The question here is at which biaxial strain in its plane the band gap of PtSn2Se4S2 (single layer) reaches 1.734 eV, within 0.008 eV. We answer it with HSE06@PBE calculations in GPAW 26.7.0. The structures used here come from an earlier relaxation with PBEsol. Only a fixed set of settings is available for runs, namely 0, +0.8, +1.6 and +3.2 %.

At +3.2 %, the first calculation gives 1.889 eV. With the first run at one end of the range and its value too high, the remaining choices all lie on one side. Running +1.6 % gives 1.816 eV.

From a straight line through the last two points, the target should be at roughly -0.20 %. At 0 %, the nearest setting, we get 1.729 eV. This falls inside the tolerance, so the search is finished.